**A screen of crystals of space group P-4m2 for a target maximum zone-centre phonon frequency without LO shift**

Our target is a maximum zone-centre phonon frequency without LO shift of 720.7 cm⁻¹, within 20.0 cm⁻¹, among 15 crystals of space group P-4m2. Candidates are calculated one at a time with MACE-MPA-0+D3(BJ) in MACE. The volume per atom of each candidate is known from earlier calculations and is listed below.

| candidate | volume per atom (Å³) |
|---|---|
| YScN2 | 16.12 |
| NaTiCuN2 | 13.83 |
| GaAlN2 | 10.91 |
| AlBiSb2 | 34.64 |
| YInN2 | 17.11 |
| YNbO4 | 11.54 |
| Al3BP2N2 | 12.72 |
| GaIn3P4 | 24.49 |
| B2SbAs | 15.63 |
| YTaO4 | 11.44 |
| InAuSe2 | 27.58 |
| Zr3GeO8 | 11.24 |
| Zr2HfSiO8 | 10.88 |
| NbBiO4 | 12.24 |
| In2AsP | 27.23 |

We are guided by earlier results for crystals of space group P-4m2, in which a larger volume per atom mostly came with a lower maximum zone-centre phonon frequency without LO shift. The search starts with NbBiO4, which gives 625.0 cm⁻¹. Being below the target, this calls for a candidate with a smaller volume per atom. Zr2HfSiO8, at 10.88 Å³, gives 717.0 cm⁻¹. Zr2HfSiO8 gives 717.0 cm⁻¹, close enough to 720.7 cm⁻¹, and is the answer after two runs.